The aim is to identify, among 16 crystals that contain hydrogen, one with a band gap of 3.63 eV within 0.20 eV. The candidates are calculated one after the other with PBEsol in ABINIT. For each candidate, the mean nearest-neighbour distance has already been calculated. The values are given below.

```
candidate         mean nearest-neighbour distance (Å)
CaH2 (fluorite)                                2.3223
YInH6O6 (P-6)                                  1.1651
Mg3SbH3 (Pm-3m)                                2.6037
SrCaH4 (P4/mmm)                                2.3882
LiH2ClO (Cmcm)                                 1.4195
GaSiPbH (P3m1)                                 2.0918
K2PdH4 (I4/mmm)                                2.0190
MgH2 (Pnma)                                    1.9916
LiH2BrO (Cmcm)                                 1.4577
CaMgFeH6 (F-43m)                               1.7439
KHO (R3m)                                      1.4931
LaH3O3 (P6_3/m)                                1.1939
TiH2 (I4/mmm)                                  1.8953
Li8PH2N (I-4)                                  1.9677
HfH2 (fluorite)                                2.0261
Sr2HN (R-3m)                                   2.6217
```

The selection makes use of the observation, from earlier results for crystals that contain hydrogen, that a larger mean nearest-neighbour distance is mostly accompanied by a smaller band gap.

For the first candidate, CaH2, the calculation gives 0.00 eV. Since the value falls short of the target, a candidate with a smaller mean nearest-neighbour distance is chosen, namely LiH2ClO (1.4195 Å). The calculation yields 5.51 eV. From a straight line through the two most recent results, a mean nearest-neighbour distance of about 1.7275 Å is expected to meet the target. The next candidate is CaMgFeH6, whose mean nearest-neighbour distance of 1.7439 Å comes closest, and the result is 1.47 eV. A linear estimate from the last two results puts the target at a mean nearest-neighbour distance of about 1.5705 Å. The closest remaining candidate is KHO (1.4931 Å), for which 3.50 eV is obtained. With this, the crystal that was sought has been found.